The question for GaIr (CsCl type) is at which share of Ga replaced by Al its mean nearest-neighbour distance reaches 2.595 Å, within 0.001 Å. We are answering it with r2SCAN+rVV10 calculations in VASP. Only 0, 25, 50, 75 and 100 % are open to us as settings for the runs.

At 25 %, the starting point, the result is 2.609 Å.

Too high so far. To see which way the value moves, we ran a second point at 75 % and got 2.595 Å.

With that inside the tolerance, we can stop. The search used two runs altogether.